Control of volume per atom in NiRu (R-3m) by biaxial strain in the (0001) plane

For NiRu (R-3m), the biaxial strain in the (0001) plane is varied until the calculated volume per atom equals 12.21 Å³ within 0.03 Å³. All runs use PBEsol in VASP. Only the following settings can be evaluated: 0, +1, +2 and +3 %.

At +2 %, the initial run gives 12.36 Å³. With the result too high, the next setting is chosen on the side indicated by physics: stretching a crystal usually gives it more volume. The run at +1 % returns 12.19 Å³. This is within the tolerance of the target, and the search ends. An interpolation between the runs places the exact value of 12.21 Å³ at approximately +1.12 %.